Aim: among 11 crystals of three elements, find one with a band gap of 0.891 eV (tolerance 0.060 eV). Each candidate is calculated in turn with PBE+D3(BJ), using VASP.

The candidates and their formation energies, known from earlier runs:

```
candidate	structure	formation energy (eV/atom)
NaBBr4	Cmcm	-1.03
MgSnO3	P4mm	-1.81
In8Se7S	P3m1	-0.49
TiMo3S8	Imm2	-1.04
ZrPbN2	P3m1	-0.59
LiInBr4	Cmmm	-1.25
HfWSe4	P-6m2	-0.79
Nb2Te3Se	P3m1	-0.54
GaPI	P-3m1	-0.01
TaNbCl8	C2	-1.40
Ru2Br5Cl	Amm2	-0.53
```

Guide for the search: among crystals of three elements, the formation energy and the band gap have mostly moved in opposite directions in earlier results, a higher formation energy going with a smaller band gap. First candidate: NaBBr4, band gap 4.168 eV. The value is too high, so the next pick has a higher formation energy. GaPI, with −0.01 eV/atom, gives 0.000 eV. Since the last result is too low, tried In8Se7S (a lower formation energy, −0.49 eV/atom) and got 0.316 eV. Result below target. Next candidate ZrPbN2, whose formation energy of −0.59 eV/atom is lower. It gives 0.886 eV. This is the crystal sought (target 0.891 eV). Search stopped after four runs.